### The strain along [11-20] under uniaxial stress at which NdIr3B2 (P6/mmm) reaches the mean nearest-neighbour distance I was after

Using MACE-MPA-0 in MACE 0.3.16, I looked for the strain along [11-20] under uniaxial stress at which the mean nearest-neighbour distance of NdIr3B2 (P6/mmm) equals 2.367 Å to within 0.001 Å. I could only run the calculations at -2.4, -1.2, 0, +1.2 and +2.4 %, so the answer has to come from those settings.

I started at −1.2 % and got 2.364 Å. The value is below the target. With only one point I cannot yet tell the direction, so my second run is at −2.4 %, giving 2.367 Å. That meets the target: at −2.4 %, the value is 2.367 Å, after two runs in total.